**Exercise: the thickness of a film with (11-20) faces that gives NbN (WC type) a chosen mean nearest-neighbour distance**

Exercise: at which thickness of a film with (11-20) faces does the mean nearest-neighbour distance of NbN (WC type) reach 2.125 Å, within 0.002 Å? Calculations with PET-OMAD-S in UPET answer this. We may compute the crystal at 4.4, 5.9, 7.3 and 8.8 Å and at no other setting.

The first run, at 4.4 Å, gives 2.087 Å. The first run, at an end of the range, falls short, so the remaining candidates all lie on one side of it. The next, 5.9 Å, yields 2.097 Å. The last step went the right way but not far enough, so the next run is at 8.8 Å, further on. It gives 2.135 Å. Between 5.9 Å and 8.8 Å the result crosses the target, so the next setting is 7.3 Å. It gives 2.125 Å. This is within the tolerance, and the search stops here, after four runs.

The runs are listed below in the order in which they were made.

| thickness (Å) | mean nearest-neighbour distance (Å) |
|---|---|
| 4.4 | 2.087 |
| 5.9 | 2.097 |
| 8.8 | 2.135 |
| 7.3 | 2.125 |